Tuning the density of LiGe2N3 (Cmc2_1) through the share of Li replaced by Na

The aim of this part is to find the share of Li replaced by Na at which the density of LiGe2N3 (Cmc2_1) reaches 4.653 g/cm³, to within 0.005 g/cm³, using PET-OMat-S calculations in UPET 0.3.1. Only the settings 0, 25, 50, 75 and 100 % were available for the runs.

The search begins at 25 %, where the result is 4.674 g/cm³. This value is higher than the target, and to find out which way to go a second run was made at 0 %, which gives 4.722 g/cm³. Because the last step was in the wrong direction, 75 %, on the opposite side, was tried next, and it gives 4.628 g/cm³. A linear estimate from the last two runs puts the target near 55 %, so I chose the nearest available setting, 50 %, where the result is 4.650 g/cm³. That is within the tolerance, so this run concluded the search.